Search among crystals of space group R-3c that contain fluorine for a wanted volume per atom

Aim: among 8 crystals of space group R-3c that contain fluorine, find one with a volume per atom of 11.625 Å³, within 0.090 Å³. Candidates are calculated one by one with SevenNet-l3i5 in SevenNet.

Each candidate's mean atomic mass is already available:

| candidate | mean atomic mass (u) |
|---|---|
| Li2F3 | 14 |
| AlF3 | 21 |
| GaF3 | 32 |
| NiF3 | 29 |
| ZnHgF3 | 65 |
| CrF3 | 27 |
| FeF3 | 28 |
| Cu2F3 | 37 |

The choice of candidate relies on earlier results for crystals of space group R-3c that contain fluorine, in which a higher mean atomic mass mostly came with a larger volume per atom.

First run on Li2F3: 9.860 Å³. Since the value is below the target, GaF3 follows, with its higher mean atomic mass of 32 u. It gives 12.459 Å³. From a linear estimate the target lies at a mean atomic mass of about 26 u. CrF3, with 27 u, comes nearest of those left and gives 12.685 Å³. The result for CrF3 moved away from the target, against the rule of thumb. The mean atomic mass is not all that counts. A lower mean atomic mass should lower the result. Candidate AlF3 (21 u) gives 11.547 Å³. This crystal is the one sought. Search complete.